At which strain along [0001] under uniaxial stress does the volume per atom of TiTa3NbC5 (R3m) reach 10.725 Å³, within 0.008 Å³? We answer this with PBEsol calculations in VASP. Runs can be performed at -3, -2, -1 and 0 %, but not at any intermediate setting.

Our first run is at 0 % and gives 10.780 Å³. So far the value is too high. We know that stretching a crystal usually gives it more volume, so the search continues with -2 % and obtains 10.678 Å³. Drawing a straight line through the latest two points puts the target near -1.1 %. At -1 %, the closest setting, the result is 10.728 Å³. This is within the tolerance, so the search ends here after three runs.